PET-OMAD-S calculations with UPET locate the biaxial strain in the (100) plane giving ZrHf2TiSi4 (Pm) an in-plane stress of -5.104 GPa (tolerance 0.500 GPa). Calculations are available only at -1.5, -0.75, +0.75 and +1.5 %.

We begin at +1.5 % and obtain 4.323 GPa.

Because more stretching needs more tensile stress, a value that is too high points to +0.75 %. It gives 2.239 GPa.

A linear estimate from the last two runs points to about -1.89 %. We run the nearest setting, -1.5 %, and obtain -4.778 GPa.

This satisfies the tolerance, and the search is complete after three runs.